The task is to find, among 12 crystals that contain chlorine, a crystal with a refractive index of 2.035, within 0.030. Candidates are calculated one after another with PBEsol in Quantum ESPRESSO.

Values of the band gap from earlier calculations are available for all candidates and are listed below.

```
candidate  structure  band gap (eV)
AgCl       rock salt            0.7
K4HCl3         Pm-3m            3.8
Sr2ClF3          R3m            5.9
Sr3SbCl3       Pm-3m            1.5
SrCl2           Pnnm            5.3
LaCN2Cl       P2_1/m            3.3
Li4NCl          R-3m            1.7
Li5PS4Cl2       Amm2            2.6
Na4BrCl3       Pm-3m            4.7
LiCl        wurtzite            5.8
TlCl       CsCl type            1.8
LaYCl6           P-6            4.0
```

The choice is guided by earlier results for crystals that contain chlorine, which show that those with a larger band gap mostly have a lower refractive index.

1. The search opens with AgCl. Its refractive index is 2.345.
2. The result exceeds the target. The next candidate therefore has a larger band gap: Li5PS4Cl2 (2.6 eV), which gives 2.005.

With this value the target of 2.035 is met within the tolerance, and this crystal is taken as the one sought.